The strain along [010] under uniaxial stress is sought at which the volume per atom of Co3NiSi8 (Cmmm) comes to 12.50 Å³, within 0.01 Å³. The volume per atom is calculated with PBEsol in the unnamed plane-wave code. Runs can be made only at -2, -1, 0, +1 and +2 %.

First run, at +2 %: 12.62 Å³.

Result so far: too high. Known relation: stretching a crystal usually gives it more volume. Next setting accordingly: +1 %. Value: 12.59 Å³.

By a straight line through the last two points, the target lies at about -2.0 %. Next run at -2 %, the nearest possible setting, gives 12.50 Å³.

The result lies within the tolerance around the target 12.50 Å³. The search stops after three runs.